On the pressure required for a specified volume per atom in Ta3VSe10 (Amm2)

For Ta3VSe10 (Amm2), the pressure is to be found at which the volume per atom equals 31.328 Å³ within 0.080 Å³. To this end, a series of calculations is performed in UPET with PET-OMat-S+D3(BJ). Runs were possible at 0, 0.5, 1 and 1.5 GPa only, and the discussion below is confined to these settings.

A first run is made at 1.5 GPa, yielding 29.697 Å³. At 0.5 GPa, the calculation gives 30.736 Å³. This setting was selected because the preceding value was too low and because pressure lowers the volume per atom.

A straight line through the last two results reaches the target at about −0.07 GPa. The nearest available setting is 0 GPa, which gives 31.288 Å³. The result agrees with the target of 31.328 Å³ to within the tolerance, so no further runs are required.